Calculations with PBEsol in VASP 6.6.1 were used to find the share of As replaced by Sb that brings the volume per atom of Al5As4P (Imm2) to 25.910 Å³ within 0.200 Å³. Within this data set, the setting takes the values 0, 25, 50, 75 and 100 % only.

The search starts at 25 %, with a result of 23.539 Å³. The result lies below the target. A second run at 75 %, needed to establish the direction, gives 25.977 Å³. This meets the target within the tolerance, so the search terminates.